## ZnSiN2 (P3m1): adjusting the pressure to reach a set lattice parameter a

The task in this exercise is to find the pressure that brings the lattice parameter a of ZnSiN2 (P3m1) to 3.0128 Å, to within 0.0020 Å, using PET-OMAD-S as implemented in UPET 0.3.1. Calculations are available only at the following settings: 0, 1.5, 3, 4.5 and 6 GPa.

A first calculation at 0 GPa returns 3.0455 Å. Physics tells us that pressure usually shortens the lattice parameters. With the current value too high, the search moves to 1.5 GPa, which gives 3.0370 Å. The linear estimate from the last two runs is about 5.8 GPa. Taking the nearest setting, 6 GPa, we find 3.0128 Å. This is within the tolerance, so the search ends.